**Which biaxial strain in the (0001) plane gives W2Mo2TeSe7 (P3m1) the wanted band gap**

HSE06@PBE calculations in GPAW are used to find the biaxial strain in the (0001) plane that gives W2Mo2TeSe7 (P3m1) a band gap of 0.99 eV. A result within 0.01 eV counts as a match. PBE+D3(BJ) was used for the preceding structure relaxation. Runs are available only at 0, +1, +2 and +3 %.

The first run, at 0 %, gives 1.04 eV. The first run sat at the edge of the available settings. It came out too high. Settings on only one side are left to try. The run with +1 % gives 1.02 eV.

Not far enough yet. The next setting is +3 %, further in the same direction. It gives 0.95 eV. The next setting comes from a straight line through the last two runs, which gives about +1.9 %. The nearest available choice is +2 %. The run there gives 0.99 eV. This lies close enough to the target of 0.99 eV. The search stops after four runs.